Sought: the biaxial strain in the (001) plane at which the minimum direct gap of PbS (rock salt) reaches 0.57 eV, within 0.01 eV. This is answered by calculations with PBE in Elk. The geometries used here come from an earlier relaxation with r2SCAN. Runs can be performed at the following settings only: -1.5, 0, +1.5 and +3 %.

The search begins at -1.5 %, which gives 0.33 eV. The result from the first run, made at one end of the settings, is too low. The search is thus confined to one side, and 0 % follows. The value obtained is 0.44 eV. A linear estimate from the last two runs puts the target near +1.8 %. The closest setting available is +1.5 %, which gives 0.52 eV. A straight line through the two latest results meets the target at about +2.4 %. The setting +3 % is taken as nearest and gives 0.57 eV. The target of 0.57 eV is met within the tolerance. The search is complete after four runs.